We want the biaxial strain in the (11-20) plane at which Li (hcp) has a volume per atom of 21.000 Å³, give or take 0.070 Å³. To find it we run PBEsol calculations with Quantum ESPRESSO 7.5. Now, runs can be done at 0, +1.2, +2.4 and +3.6 %, but not at any other setting.

We start at 0 %, which gives 20.226 Å³. What we have so far is too low. Physics helps here: stretching a crystal usually gives it more volume. Following that, the next setting is +1.2 %, and it gives 20.525 Å³. Drawing a straight line through the last two points puts the target near +3.1 %, so we go to +3.6 %, the closest available setting, and get 21.178 Å³. Following a straight line through the last two results lands us near +2.9 %. Running at the closest setting, +2.4 %, we get 20.841 Å³. The target of 21.000 Å³ lies between the results for the neighbouring settings +2.4 % and +3.6 %, and since there is nothing available between them and neither result is within the tolerance, no setting meets the target. The closest is +2.4 %, with 20.841 Å³. A straight line between the two would hit the target at about +3.0 %.

Putting it all in one place, the table shows the runs from above in the same order as they were carried out.

```
strain (%),volume per atom (Å³)
0,20.226
1.2,20.525
3.6,21.178
2.4,20.841
```